**Strain along [11-20] under uniaxial stress required for a target minimum direct gap in Sc2AlN3 (P-3m1)**

The question here is at which strain along [11-20] under uniaxial stress the minimum direct gap of Sc2AlN3 (P-3m1) reaches 1.373 eV, within 0.002 eV. Calculations with rVV10 in the unnamed code are used to answer it. Only the settings -1, 0, +1 and +2 % can be used for the calculations.

The search begins at 0 %. The result is 1.368 eV. That is below the target, but one point does not tell which way to go. A run at +2 % gives 1.377 eV. Drawing a straight line through the last two results gives about +1.1 % for the target. The closest setting that can be run is +1 %. It gives 1.372 eV. That result is close enough to 1.373 eV, and the search stops.